The question is at which pressure the lattice parameter a of SrSc2PbO6 (P4/mmm) reaches 4.084 Å, within 0.004 Å. This is answered by calculations with PBEsol in VASP 6.6.1. Only a fixed set of settings can be used for the runs, namely 0, 3, 6 and 9 GPa.

Starting at 9 GPa, the result is 4.001 Å. The value so far is too low. Since pressure usually shortens the lattice parameters, the next run uses 3 GPa, which gives 4.055 Å. A straight line through the last two runs reaches the target at about -0.2 GPa. The nearest available setting is 0 GPa, which gives 4.085 Å. With this, the tolerance is satisfied and the search was stopped.